The search covers 10 crystals that contain selenium, looking for an effective hole mass of 1.112 mₑ with a tolerance of 0.030 mₑ. Each candidate is calculated separately with PBE+D3 in CP2K. The calculations rest on structures relaxed earlier with PBEsol. Earlier calculations provide the band gap of all candidates, as summarized below.

```
candidate       structure  band gap (eV)
Cd5SeS4               R3m           0.76
Zn4Cd8Te4Se5S3         P1           0.72
Mg3Zn5Se4S4            Pm           1.88
Zn2Cd4Se3S3          P3m1           0.75
Mg2Zn2Te3Se            Pm           0.84
MgZn4CdSe6             C2           1.32
Si2SeS3                C2           2.71
Si2Se3S                C2           2.30
Al3InHg2Se8            C2           1.34
AlIn3Hg2Se8            C2           0.79
```

Earlier results show a trend among crystals that contain selenium: the band gap and the effective hole mass mostly rise together, so a larger band gap points to a larger effective hole mass. The candidates are chosen accordingly.

The search opens with Al3InHg2Se8, at 0.317 mₑ. This is too low, so a crystal with a larger band gap is next: Si2SeS3, with 2.71 eV. It gives 1.111 mₑ. This crystal meets the target of 1.112 mₑ, so the search ends after two runs.